Which of 11 crystals of space group C2 that contain selenium reaches a refractive index of 2.66, within 0.03? To answer this, I computed the refractive index of one candidate at a time with r2SCAN in the unnamed plane-wave code.

The band gap of every candidate is known from earlier calculations and is given in the following table.

```
candidate    band gap (eV)
Be2Cd2Te3Se          2.016
Li2Ga2SeS3           3.351
InPSe2S2             2.235
Li2Al2SeS3           3.842
Li2In2SeS3           2.499
Al2Ag2SeS3           2.306
Na2Al2SeS3           4.024
AlPSe2S2             2.083
GaAg2BSe2S2          1.680
Al2Au2SeS3           2.240
GaPSe2S2             2.170
```

The choice of candidates was guided by earlier results for crystals of space group C2 that contain selenium, in which a larger band gap was mostly accompanied by a lower refractive index. The first candidate was Li2Al2SeS3, for which I obtained a refractive index of 2.04. With the result too low, I selected GaAg2BSe2S2, which has a smaller band gap of 1.680 eV. It yielded 2.71. Drawing a straight line through the two most recent points, I expect the target at a band gap of roughly 1.841 eV. I therefore calculated Be2Cd2Te3Se, whose band gap of 2.016 eV is the closest left, and obtained 2.67. The crystal thus meets the criterion, and the search was complete after three runs.